This entry searches for the pressure at which the mean nearest-neighbour distance of Ba2ZrTaO6 (P4/mmm) is 2.2132 Å, allowing 0.0020 Å. PBEsol calculations in SIESTA supply the values. Runs are possible only at the following settings: 0, 2.5, 5 and 7.5 GPa.

First run: at 7.5 GPa, the value is 2.1910 Å. The value so far is too low. Since pressure usually brings the atoms closer together, the next run moves to 2.5 GPa, which gives 2.2080 Å.

A straight line through the last two runs reaches the target at about 1.0 GPa. The nearest available setting is 0 GPa, which gives 2.2174 Å. Result: no suitable setting. 0 GPa and 2.5 GPa are adjacent, and the target of 2.2132 Å falls between their values, though neither is within the tolerance. Of the two, 0 GPa is closer, giving 2.2174 Å. Linear interpolation suggests the target would be met at about 1.1 GPa.